Searching crystals that contain nitrogen for a target minimum direct gap

The aim is to find, among 10 crystals that contain nitrogen, one with a minimum direct gap of 2.4 eV (tolerance 0.1 eV). Each candidate is calculated in turn with r2SCAN in GPAW. The geometries come from an earlier PBEsol relaxation. Known values of the mean atomic mass for the candidates:

| candidate | mean atomic mass (u) |
|---|---|
| ScIn3N4 (P3m1) | 56 |
| AlGa5N6 (P31m) | 38 |
| ScGaInBN4 (P2/m) | 37 |
| YScInN3 (Cmmm) | 48 |
| ScInN2 (P-4m2) | 47 |
| Y2InN3 (P-3m1) | 56 |
| AlNO4 (I-4) | 17 |
| ScGaIn2N4 (P-42m) | 50 |
| NbN (I4_1md) | 53 |
| ScAl5N6 (R3) | 22 |

Earlier results for crystals that contain nitrogen show that those with a higher mean atomic mass mostly have a smaller minimum direct gap, which guides the choice. Starting with NbN, the minimum direct gap comes out as 0.9 eV. Too low. Next is ScInN2, with the lower mean atomic mass of 47 u, giving 2.3 eV. That matches 2.4 eV within tolerance, and this crystal is the one looked for, found after two runs.